Screening crystals that contain gallium for a target transverse speed of sound

Among 10 crystals that contain gallium, I look for one whose transverse speed of sound is 1.91 km/s within 0.07 km/s. Each candidate gets its own PET-OMAD-S calculation in UPET.

The mean atomic mass of all candidates is known beforehand. It is given in the following table.

```
candidate       structure  mean atomic mass (u)
AlGaSbAs             Pmm2                  73.3
GaCdSbSe              R3m                  95.7
GaRh                P2_13                  86.3
Ga2In2Sb3As           R3m                 101.2
Al2Ga3InN6             R3                  38.5
Ga3InAs4            P-4m2                  78.0
Al5GaIn6As2P10         P1                  56.4
Ga3BiSbP             P3m1                  95.1
AlGa3P3N              R3m                  42.9
Ga2InSb3             P3m1                 103.3
```

The choice follows what earlier results show for crystals that contain gallium, namely that the transverse speed of sound tends to fall as the mean atomic mass rises. For Ga3InAs4, the first candidate, the transverse speed of sound comes out as 2.43 km/s. That is too high, so I take a crystal with a higher mean atomic mass next: GaCdSbSe, whose mean atomic mass is 95.7 u. It gives 1.93 km/s. That matches the target of 1.91 km/s within the tolerance, and I stop after two runs.